We have 13 films that contain silver and want one with a work function of 4.538 eV, within 0.040 eV. The work function is calculated for one candidate at a time, with PBEsol using the unnamed plane-wave code.

We begin with what is already known. Earlier calculations provide the mean nearest-neighbour distance for every candidate, and these values are collected here.

```
candidate          crystal structure                    film  mean nearest-neighbour distance (Å)
TiAlAg2(110)                       –  8 Å, Ti at the surface                               2.7133
Ni2Ag3(100)                     C2/m                   7.6 Å                               2.5713
Ti4GaAg(10-10)                     –  8 Å, Ag at the surface                               2.5632
Li4Ag2PbBi(11-20)                R3m                  11.8 Å                               2.7574
Ag8Au(110)                    I4/mmm                  12.2 Å                               2.8452
NiCu2Ag(010)                  P2_1/m                   7.9 Å                               2.4422
Al5Cu4Ag(010)                     Cm                   8.2 Å                               2.4829
Al3Ag(11-20)                   P-6m2                  10.1 Å                               2.7278
SrAg2(110)                      Imma                   4.0 Å                               2.8399
Al2CuAg(110)                    Pmmm                   6.1 Å                               2.5980
TiAl2Ag4W(110)                     –   8 Å, W at the surface                               2.6560
Ni2Ag2Au(100)                      –  8 Å, Au at the surface                               2.5511
Cu4Ag3Pt(11-20)                  R3m                   4.1 Å                               2.5356
```

Earlier results for films that contain silver show that those with a larger mean nearest-neighbour distance mostly have a smaller work function, and this guides the choice of candidates.

The search starts with Cu4Ag3Pt(11-20), which gives 4.618 eV.

This is too high, so a crystal with a larger mean nearest-neighbour distance comes next: Ni2Ag2Au(100), with 2.5511 Å. It gives 5.062 eV.

Here the result for Ni2Ag2Au(100) went the wrong way, against what the rule of thumb suggests. The mean nearest-neighbour distance is therefore not all that counts. We continue with the search. To bring the value down, I picked TiAlAg2(110), with a larger mean nearest-neighbour distance (2.7133 Å), and got 4.265 eV.

A linear estimate from the two most recent results suggests a mean nearest-neighbour distance of roughly 2.6577 Å. The closest candidate left is TiAl2Ag4W(110), at 2.6560 Å, which yields 4.535 eV.

That is close enough to 4.538 eV, and the search ends with this crystal.